## Finding the biaxial strain in the (0001) plane that gives Si2Ge5Sn (R3m) the wanted density

Here's the question: at which biaxial strain in the (0001) plane does the density of Si2Ge5Sn (R3m) reach 4.623 g/cm³, to within 0.009 g/cm³? We answer it with GFN1-xTB calculations in tblite. Here the choice is fixed in advance: a run is possible at -1.5, -0.75, 0, +0.75 and +1.5 % and at no other setting.

At 0 %, the first calculation comes out at 4.534 g/cm³. We are too low at this point. The physics helps here: stretching a crystal usually lowers its density. So we move to -0.75 %, and that gives 4.578 g/cm³. A straight line through the last two runs hits the target at about -1.52 %. The nearest available setting is -1.5 %, and there we get 4.622 g/cm³. This one meets the target, since -1.5 % gives 4.622 g/cm³, and we needed three runs to get there.